Band gap of crystals of space group P2: screening for a target value

Task: among 9 crystals of space group P2, find one with a band gap of 4.40 eV ± 0.10 eV. Candidates are calculated one by one with HSEsol in VASP. The calculations used structures previously relaxed with PBE.

Already available for all candidates is the mean atomic mass:

| candidate | mean atomic mass (u) |
|---|---|
| HfSiO4 | 45 |
| SnSiO4 | 35 |
| ZrSiO4 | 31 |
| HfSi3O8 | 33 |
| HfSn3O8 | 55 |
| Zr3HfO8 | 48 |
| ZrHfTi2S8 | 52 |
| TiSiO4 | 23 |
| HfTi3O8 | 38 |

In earlier results for crystals of space group P2, the band gap is mostly smaller where the mean atomic mass is higher. This was taken as a guide for the search among crystals of space group P2.

First run, HfTi3O8: band gap 4.16 eV. To raise the value, SnSiO4 is calculated (mean atomic mass 35 u, lower): 4.34 eV. The crystal sought is therefore this one. No further candidates were examined.